Target volume per atom of LaYO3 (P3m1): search over the biaxial strain in the (10-10) plane

At which biaxial strain in the (10-10) plane does LaYO3 (P3m1) reach a volume per atom of 14.47 Å³, within 0.01 Å³? This is answered with PBEsol calculations in VASP. Only the settings -1.5, -1, -0.5 and 0 % are available for calculation.

The first run, at 0 %, gives 14.62 Å³.

The last result was too high. The relevant physical fact is that stretching a crystal usually gives it more volume. Accordingly, -0.5 % was chosen next. This run gave 14.57 Å³.

Drawing a straight line through the last two runs gives about -1.50 %. At -1.5 %, the nearest available setting, the result is 14.47 Å³.

The target is met within the tolerance. The search ends with this run.